The question is which of 12 point defects in crystals that contain silver reaches a maximum gap near the Fermi level of 2.2 eV, within 0.1 eV. We answer it by calculating one candidate after the other with HSE06 in the unnamed plane-wave code. The distance to the site's neighbours of each candidate is known from earlier calculations and is listed below.

| candidate | crystal structure | defect | mean distance to neighbours (Å) |
|---|---|---|---|
| In3AgP2Te2 | P-4m2 | Si-doped, cell of 32 atoms | 2.5681 |
| GaAgO2 | Pna2_1 | S-doped, cell of 32 atoms | 2.2575 |
| AlAg2BS4 | I-4 | In-doped, cell of 40 atoms | 2.4312 |
| GaInCuAgSe4 | I-4 | Zn-doped, cell of 32 atoms | 2.4967 |
| AgInTe2 | I-42d | P-doped, cell of 32 atoms | 2.4881 |
| GaAgSe2 | I-42d | Cl-doped, cell of 32 atoms | 2.8002 |
| AlAgO2 | R-3m | Sn-doped, cell of 28 atoms | 2.0529 |
| Ag2HgGeTe3S | Cm | As-doped, cell of 32 atoms | 2.5119 |
| Ag2SO3 | P2_1/c | Sb-doped, cell of 48 atoms | 1.9227 |
| ScZrAgSe4 | Imma | Lu-doped, cell of 28 atoms | 2.8063 |
| InAg2BSe4 | I-4 | Ga-doped, cell of 32 atoms | 2.4486 |
| GaCd2AgTe4 | I-42m | Ge-doped, cell of 32 atoms | 2.7449 |

A useful guide comes from earlier results for point defects in crystals that contain silver. Those with a larger distance to the site's neighbours mostly have a smaller maximum gap near the Fermi level, so we pick candidates with this in mind.

We begin with Ge-doped GaCd2AgTe4, for which the calculation gives 0.6 eV. This is too low, so we turn to a crystal with a smaller distance to the site's neighbours: S-doped GaAgO2, whose distance to the site's neighbours is 2.2575 Å. It gives 1.4 eV. We fall short of the target, so the next candidate is Sn-doped AlAgO2, with a smaller distance to the site's neighbours of 2.0529 Å. Its result is 2.1 eV. The search is finished, since this crystal comes close enough to 2.2 eV. It took three runs.